Among 13 crystals of space group Pmm2 that contain oxygen, we seek one whose density equals 5.76 g/cm³ within 0.09 g/cm³. The density is computed with PBE in the unnamed plane-wave code, for a single candidate per run.

For every candidate, the mean atomic mass is known beforehand. It is given in the following table.

```
candidate   mean atomic mass (u)
WSi3O8                        33
KLaZr2O6                      46
KLaTi2O6                      37
Ba2SrZr3O9                    52
ZrTiSn2O6                     47
KLaHf2O6                      63
HfSnPb2O6                     81
Zr2HfVO8                      45
Ba2TaBiO6                     76
Ba2GaPO6                      47
SrCaHf2O6                     58
HfSi3O8                       33
ZrWO5                         51
```

The choice is guided by earlier results for crystals of space group Pmm2 that contain oxygen. In those, crystals with a higher mean atomic mass mostly show a higher density.

The first calculation, for Ba2TaBiO6, gives 6.91 g/cm³.

That is too high, so a crystal with a lower mean atomic mass is next: KLaHf2O6, with a mean atomic mass of 63 u. It gives 7.35 g/cm³.

Contrary to the rule of thumb, KLaHf2O6 took us further from the target. The mean atomic mass evidently does not decide everything, and the search goes on. We are above the target and go to a lower mean atomic mass: the calculation for Zr2HfVO8, with a mean atomic mass of 45 u, yields 6.78 g/cm³.

Too high. The next candidate should have a lower mean atomic mass, so we take HfSi3O8, whose mean atomic mass is 33 u. Result: 5.82 g/cm³.

That meets the target of 5.76 g/cm³, so the search stops with this crystal.